Worked exercise: setting the maximum zone-centre phonon frequency without LO shift of GaCuO2 (P6_3/mmc) through the strain along [0001] under uniaxial stress

Task: find the strain along [0001] under uniaxial stress that gave GaCuO2 (P6_3/mmc) a maximum zone-centre phonon frequency without LO shift of 768 cm⁻¹, to within 3 cm⁻¹. The calculations were done with PBEsol in VASP 6.6.1. Runs could be carried out only at -1, 0, +1 and +2 %, so the search was restricted to these settings.

The search started with a run at +2 %, which gave 712 cm⁻¹. With the first run at the end of the available range and its result too low, every remaining candidate lay on one side. We took +1 % next and obtained 731 cm⁻¹. From the last two runs, a linear estimate put the target at about -0.9 %. The nearest setting we could use was -1 %. It gave 767 cm⁻¹. This was within the tolerance of the target, and the search ended after three runs.

For reference, the runs were tabulated as follows, in the sequence in which they were performed.

```
strain (%)	max. phonon at Γ, no LO shift (cm⁻¹)
2	712
1	731
-1	767
```